Calculations with PET-OMat-S in UPET are made, candidate by candidate, to find which of 13 crystals with the spinel structure reaches a transverse speed of sound of 1.655 km/s within 0.100 km/s. Values of volume per atom from earlier calculations are available for all candidates. They are given below.

| candidate | volume per atom (Å³) |
|---|---|
| MgAl2O4 | 9.74 |
| LiCo2O4 | 9.27 |
| Mn2SiO4 | 10.86 |
| Al2CdSe4 | 23.56 |
| Ni2AgTe4 | 24.63 |
| ZnCr2Te4 | 26.71 |
| MnGa2O4 | 11.32 |
| In2CdSe4 | 27.74 |
| ZnCo2Te4 | 23.67 |
| Al2CdS4 | 19.91 |
| Co2NiTe4 | 21.21 |
| In2NiS4 | 20.93 |
| Mg2TiO4 | 10.85 |

Earlier results for crystals with the spinel structure show that those with a larger volume per atom mostly have a lower transverse speed of sound. For crystals with the spinel structure, this is used to guide the choice.

A value of 2.979 km/s is calculated for the first candidate, MnGa2O4. With the result too high, In2NiS4 is calculated next, as its volume per atom of 20.93 Å³ is larger. The value obtained is 1.975 km/s. From a straight line through the two most recent points, a volume per atom of about 23.99 Å³ is expected to meet the target. Among those left, ZnCo2Te4 (23.67 Å³) is nearest, and its result is 2.002 km/s. Contrary to the rule of thumb, the value for ZnCo2Te4 lies further from the target. The volume per atom is therefore not the only factor, and the search goes on. As the last value lies above the target, Ni2AgTe4, with a larger volume per atom of 24.63 Å³, follows. It yields 1.647 km/s. The target of 1.655 km/s is met, so this is the crystal that was looked for.